# Pressure required for a chosen bulk modulus in ZnTe (zinc blende)

Using Quantum ESPRESSO at the PBEsol level, we searched for the pressure giving ZnTe (zinc blende) a bulk modulus of 71.7 GPa, within 1.0 GPa. We can carry out calculations at 0, 1.5, 3 and 4.5 GPa, and at no other settings.

Starting at 0 GPa, we obtain 52.0 GPa. The opening run used the end setting and fell short. Only one side of the range is left to try, so the next run uses 1.5 GPa, giving 58.5 GPa. A straight line through the last two runs reaches the target at about 4.5 GPa. The nearest available setting is 4.5 GPa, which gives 71.7 GPa. That falls within the tolerance, which ends the search after three runs.